For Zr2Al4C5 (R-3m), the biaxial strain in the (0001) plane is sought at which the mean nearest-neighbour distance comes to 2.0837 Å within 0.0010 Å. The runs use r2SCAN in VASP. Calculations are available only at the following settings: -1.5, -0.75, 0, +0.75 and +1.5 %.

A first run is made at 0 %. It gives 2.0898 Å. The result is too high, and because stretching a crystal usually moves its atoms apart, the next setting is -1.5 %. It yields 2.0748 Å. A linear estimate from the last two runs points to about -0.61 %. The closest setting available is -0.75 %, which gives 2.0831 Å. The value falls inside the tolerance around the target, 2.0837 Å, and the search ends.